### Tuning the density of RuSi (P2_13) by biaxial strain in the (111) plane

Search over biaxial strain in the (111) plane for RuSi (P2_13). Target density: 7.955 g/cm³ within 0.010 g/cm³. Each run is a MACE-MPA-0 calculation in MACE 0.3.16. The choice is limited to -0.75, 0, +0.75 and +1.5 %. Runs at other settings are not possible.

Run 1, at 0 %: 8.148 g/cm³.

The value so far is too high. It is known that stretching a crystal usually lowers its density. So the next setting is +1.5 %. It gives 7.957 g/cm³.

This lies within the tolerance. The search ends.